Locating a wanted mean nearest-neighbour distance among crystals of space group R3c

The task is to find, among 13 crystals of space group R3c, a crystal whose mean nearest-neighbour distance lies within 0.030 Å of 2.583 Å. Candidates are calculated one after the other with MACE-MPA-0+D3(BJ) in MACE.

The candidates are listed below together with their known mean atomic masses.

```
candidate  mean atomic mass (u)
TiZnO3                     32.2
NaTaO3                     50.4
ScBiO3                     60.4
LuGaO3                     58.5
NaTaSe3                    88.2
YScO3                      36.4
BiFeO3                     62.6
NbAgS3                     59.4
MgTiO3                     24.0
NbCuO3                     40.9
NaNbSe3                    70.6
NaNbO3                     32.8
NbCuS3                     50.5
```

Since earlier results for crystals of space group R3c show a higher mean atomic mass mostly going with a larger mean nearest-neighbour distance, the mean atomic mass is used to guide the choice.

MgTiO3 is calculated first. Its mean nearest-neighbour distance is 1.893 Å.

This is below the target, and NaNbSe3 is chosen next for its higher mean atomic mass of 70.6 u. It yields 2.537 Å.

The result is too low. Turning to a higher mean atomic mass, the next candidate is NaTaSe3 (88.2 u), which gives 2.565 Å.

This is the crystal sought, since its result meets the target of 2.583 Å.